Screening crystals of space group R3m that contain phosphorus for a given formation energy

Target: a formation energy of -0.47 eV/atom, within 0.01 eV/atom, among 12 crystals of space group R3m that contain phosphorus. Candidates are computed one by one using PET-OMAD-S in UPET.

Known values of the mean atomic mass for the candidates:

```
candidate,mean atomic mass (u)
Ga8SbAs2P5,61.52
TlBAsP,80.27
Ga5In2P7,56.79
Ga5Sb2As2P,77.30
Ga4SbP3,61.70
Al2In2As3P,67.42
Al4Sb2AsP,57.17
LiAlPCl,25.09
GaB4P2N3,21.69
Ga4InAs2P3,63.65
ZnIn4P4S,68.06
Al3Ga2AsP4,41.92
```

The choice is guided by earlier results for crystals of space group R3m that contain phosphorus: where the mean atomic mass is higher, the formation energy is mostly higher.

For Ga4SbP3, the first candidate, the result is -0.28 eV/atom.

Too high. Next is Al3Ga2AsP4, with the lower mean atomic mass of 41.92 u, giving -0.47 eV/atom.

This lies close enough to the target of -0.47 eV/atom, which makes this crystal the answer.